**TiSe2 (single layer): finding the biaxial strain in its plane that gives the wanted film height**

At which biaxial strain in its plane does the film height of TiSe2 (single layer) reach 3.076 Å, within 0.008 Å? I answered this with PET-MAD-S 1.6 calculations in UPET. Runs are possible at -3, -1.5, 0, +1.5 and +3 % and at no other settings.

I started at 0 %, which gives 3.041 Å. The value is below the target. To see which direction raises it, I ran -3 % next and got 3.119 Å. By a straight line through the two latest results the target lies at about -1.3 %. At -1.5 %, the closest available, I get 3.081 Å. This meets the target of 3.076 Å within the tolerance, and I stopped after three runs.

For reference, I have collected all of these runs below in the order I ran them.

| strain (%) | height (Å) |
|---|---|
| 0 | 3.041 |
| -3 | 3.119 |
| -1.5 | 3.081 |